## Screening crystals that contain palladium for a chosen density of states near the Fermi level

This section records a search among 9 crystals that contain palladium for one with a density of states near the Fermi level of 1.80 states/eV per atom, within 0.06 states/eV per atom. Each candidate was calculated in turn with PBEsol in CP2K. Before the calculations, the crystal structures had been relaxed with LDA.

The table below gives the known mean atomic mass of every candidate.

```
candidate	structure	mean atomic mass (u)
NiPdSi2	P4mm	55
Co2PdSi6	P-3m1	44
NiPdGe2	P2_1/m	78
Pd3Ir	P-3m1	128
Ag3Pd3Sn2	Pmm2	110
PdPtSi2	Pmn2_1	89
PdPt	R-3m	151
Pd2Si	P-62m	80
Pd2GeSn	Pmn2_1	101
```

I relied on a trend seen in earlier results for crystals that contain palladium: where the mean atomic mass is higher, the density of states near the Fermi level is mostly higher as well.

My first calculation was for Ag3Pd3Sn2. The result is 0.38 states/eV per atom.

Too low, so I looked for a higher mean atomic mass and took PdPt (151 u). The result is 1.76 states/eV per atom.

I therefore take this crystal as the answer to the search, after two runs in total.